### Finding the biaxial strain in the (0001) plane that gives Te (P3_221) the wanted density

At which biaxial strain in the (0001) plane does the density of Te (P3_221) reach 6.264 g/cm³, within 0.010 g/cm³? We answer this with calculations using rev-vdW-DF2 in CP2K. One practical point before we go on: calculations can be done only at -1.6, -0.8, 0, +0.8 and +1.6 %.

At 0 %, the first calculation gives 6.144 g/cm³. Our result is too low, so we need to move the setting. We know that stretching a crystal usually lowers its density. That points us to −0.8 %, which gives 6.206 g/cm³. The linear estimate from the last two runs is about −1.55 %. The closest setting we can use is −1.6 %, which gives 6.268 g/cm³. This result is within the tolerance, and we are done after three runs.